We have been determining, by calculation with PBE+D3(BJ) in VASP, which thickness of a film with (10-10) faces gives AlAs (wurtzite) an ionisation energy of 5.34 eV to within 0.01 eV. Structural relaxation had already been carried out with PBE before these values were calculated. Only the settings 3.5, 7, 10.5 and 14 Å were available for runs, and no values between them have been computed.

The search opened with a run at 14 Å, which gave 5.31 eV.

Since the first result was too low and had come from a setting at the edge of the range, every remaining candidate lay on a single side of it. The search moved to 10.5 Å, and this run gave 5.34 eV. The result matches the target of 5.34 eV within the tolerance, and with two runs made the search was finished.